We look among 9 crystals that contain barium for one with a band gap of 1.2 eV, to within 0.1 eV. Each candidate is calculated separately with PBE in GPAW 26.7.0.

Earlier calculations give the following values of formation energy for the candidates:

| candidate | formation energy (eV/atom) |
|---|---|
| Ba3Hf3Al2C2 (P-4m2) | 0.29 |
| Ba7SrZn4S12 (Pm) | −1.68 |
| BaPb3Te4 (Pm-3m) | −0.71 |
| Ba2TaPO6 (P4/mmm) | −2.39 |
| Ba2ZnS3 (P-6) | −1.39 |
| Ba2TaBiO6 (R-3) | −2.51 |
| Ba2ZrTiO6 (Fm-3m) | −3.17 |
| Ba2VSbO6 (Pm) | −2.23 |
| BaPbF4 (R-3m) | −3.10 |

We rely on a trend seen earlier for crystals that contain barium: where the formation energy is higher, the band gap is mostly smaller. This helps decide which candidate comes next.

Run 1: Ba7SrZn4S12, giving 2.1 eV.

To bring the value down toward the target, we try a higher formation energy. BaPb3Te4, at −0.71 eV/atom, gives 1.0 eV.

That is below the target, so the next candidate should have a lower formation energy: Ba2ZnS3, whose formation energy is −1.39 eV/atom. It gives 1.2 eV.

This is close enough to the target, and the search among the candidates ends here after three runs.